Biaxial strain in the (001) plane as a handle on the effective electron mass of SiO2 (Imma)

Here's the question: at which biaxial strain in the (001) plane does the effective electron mass of SiO2 (Imma) reach 0.88 mₑ, to within 0.01 mₑ? We answer it with PBEsol+D3(BJ) calculations in GPAW. One thing to keep in mind is that the structures were relaxed beforehand with a different method, PBEsol. The runs available to us cover 0, +0.75, +1.5 and +2.25 %, and nothing in between.

The first run, at 0 %, gives 0.92 mₑ.
Look at where we started: an end of the range, and the value was already too high. Only one direction is left, so we go to +0.75 %, which gives 0.88 mₑ.
Here the result is inside the tolerance, and the search is done after two runs.